# Looking through crystals of two elements for a given band gap

Among 10 crystals of two elements, one is sought whose band gap is 5.07 eV within 0.20 eV. Calculations with r2SCANh in the unnamed code are run on one candidate after another.

Earlier calculations give the volume per atom for each candidate:

```
candidate,structure,volume per atom (Å³)
ZnSe,zinc blende,23
KCl,rock salt,31
WSe2,P6_3/mmc,21
KBr,rock salt,36
ZnS,zinc blende,20
NaI,rock salt,34
BaS,CsCl type,28
KI,rock salt,45
CsCl,CsCl type,35
Na2S,antifluorite,23
```

Among crystals of two elements, a larger volume per atom has mostly gone with a larger band gap in earlier results. That guides the choice here.

1. The search opens with Na2S, whose band gap is 3.65 eV.
2. That is too low, so next is a crystal with a larger volume per atom. This is BaS, at 28 Å³, and it gives 2.50 eV.
3. BaS went the wrong way, which shows that the volume per atom alone does not settle it. Since the result is too low, we turn to KBr, which has a larger volume per atom (36 Å³). It gives 5.70 eV.
4. By a linear estimate, the target needs a volume per atom of about 34 Å³. Among the remaining crystals, NaI is closest at 34 Å³. Its result is 4.99 eV.

This crystal meets the target, and we stop.